Screening crystals that contain nickel for a wanted maximum atomic spin moment

For a set of 11 crystals that contain nickel, the task is to find one with a maximum atomic spin moment of 0.801 μB, within 0.090 μB. Candidates are calculated one by one with revPBE in FLEUR. The calculations used crystal structures that had been relaxed beforehand with PBE.

Values of density of states near the Fermi level from earlier calculations are collected for all candidates in the following table.

| candidate | DOS within 0.2 eV of the Fermi level (states/eV per atom) |
|---|---|
| NiAu (R-3m) | 1.268 |
| MnNiSb (half-Heusler) | 0.254 |
| Fe2CoNi2 (I4/mmm) | 0.653 |
| MnCo2Ni (I4/mmm) | 1.394 |
| InCo2Ni (I4/mmm) | 1.318 |
| NiPdPt2 (Pmmm) | 1.516 |
| FeNiIr2 (P4/mmm) | 1.217 |
| FeNiPdPt (Cmmm) | 1.004 |
| Ni3Pt (Cu3Au type) | 1.587 |
| Fe3NiPdPt (Pmm2) | 0.586 |
| NiPt2 (fluorite) | 1.226 |

Among crystals that contain nickel, a higher density of states near the Fermi level has mostly come with a smaller maximum atomic spin moment in earlier results. The search used this to decide which candidate to try.

1. We start with FeNiIr2, which gives a maximum atomic spin moment of 2.646 μB.
2. Because this is too high, we move to a higher density of states near the Fermi level and calculate Ni3Pt, whose density of states near the Fermi level is 1.587 states/eV per atom. This gives 0.769 μB.

The result matches the target of 0.801 μB within the tolerance, so this crystal is the one sought.